## Finding the biaxial strain in the plane normal to [001] that gives CoP (Pnma) the wanted pressure

We want to find the biaxial strain in the plane normal to [001] at which CoP (Pnma) has a pressure of -3.6 GPa, within 1.0 GPa. The runs are done with PBEsol in the unnamed plane-wave code. Keep in mind that calculations are available only at -0.27, +0.27, +2.66 and +4.01 %, so the answer has to be one of these settings.

Starting at +4.01 %, we find -9.1 GPa. So far the result is too low. Recall that stretching a crystal lowers the pressure in it. Following that, we try +0.27 % next and obtain -0.7 GPa.

From the last two runs, a linear estimate gives roughly +1.56 %. The closest available choice is +2.66 %, where we find -6.4 GPa. Neither +0.27 % nor +2.66 % gives a result within the tolerance, although the target of -3.6 GPa lies between them and they are adjacent settings. The closest result is the one for +2.66 %, namely -6.4 GPa. A straight-line estimate between the two places the target at about +1.49 %.